Target: density of GaIn2Te3 (C2/m) equal to 5.49 g/cm³ ± 0.05 g/cm³, varying the share of In replaced by Al. Method: PET-OMat-S, run in UPET 0.3.1. Runs can be performed at 0, 25, 50, 75 and 100 %, and at no other setting.

A first calculation at 25 % returns 6.15 g/cm³.

This is too high. A single run does not show the direction of change, so a second run is made at 0 %, giving 6.37 g/cm³.

Wrong direction. Next run at 50 %, on the opposite side: 5.91 g/cm³.

A straight line through the last two runs reaches the target at about 96 %. The nearest available setting is 100 %, which gives 5.46 g/cm³.

The result lies within the tolerance, so the search ends here.